Calculations with MACE-MPA-0 in MACE 0.3.16 are used to identify which of 15 films with (11-20) faces reaches a surface energy of 1.68 J/m², within 0.07 J/m². The candidates are treated one at a time. Each candidate's mean nearest-neighbour distance is known from earlier work of this kind and is shown in the following table.

```
candidate          crystal structure    film  mean nearest-neighbour distance (Å)
Cs6IClO2(11-20)                P-6m2  12.2 Å                               3.0341
HfMoCN(11-20)                   P3m1   8.8 Å                               2.0999
ZnS(11-20)                  wurtzite   5.8 Å                               2.3005
CdPbTe2(11-20)                  R-3m   6.6 Å                               2.9799
Ga3AsP2(11-20)                  P3m1   7.9 Å                               2.3682
HfWN2(11-20)                   P-6m2   5.9 Å                               2.0795
CoCuPt(11-20)                   P3m1   4.0 Å                               2.4423
CdPbTeS(11-20)                   R3m   4.2 Å                               2.6938
AlInAsP(11-20)                  P3m1   8.1 Å                               2.4422
TiCu(11-20)                  WC type   7.9 Å                               2.5960
ZnHg4S5(11-20)                   R3m   8.3 Å                               2.4694
AlGaAsN(11-20)                   R3m   7.2 Å                               2.0274
AlInO3(11-20)                    R3m   8.2 Å                               1.9044
AlGaIn3As5(11-20)                R3m   8.4 Å                               2.5435
TaCr3CN3(11-20)                 P3m1   5.5 Å                               1.9166
```

Earlier results for films with (11-20) faces show that those with a larger mean nearest-neighbour distance mostly have a lower surface energy, and this guides the choice among the candidates.

The search starts with AlGaIn3As5(11-20), which gives 0.46 J/m².

The last result lies below the target, which points to a crystal with a smaller mean nearest-neighbour distance. TaCr3CN3(11-20), at 1.9166 Å, produces 1.67 J/m².

That matches the target of 1.68 J/m², so this crystal is the one being looked for.